**Finding the biaxial strain in the (001) plane that gives Y2MoGeS8 (I-4m2) a target band gap**

Which biaxial strain in the (001) plane brings the band gap of Y2MoGeS8 (I-4m2) to 0.683 eV, within 0.004 eV? The answer is sought with PBEsol in Quantum ESPRESSO 7.5. Calculations are available only at the following settings: -3, -2, -1 and 0 %.

At 0 %, the result is 0.705 eV. Starting at an extreme setting gave a value above the target. The remaining candidates therefore all lie on one side, and −1 % is tried next. The result is 0.682 eV.

With this value inside the tolerance, no further runs are needed. Between the runs, an interpolation places 0.683 eV at about −0.96 %.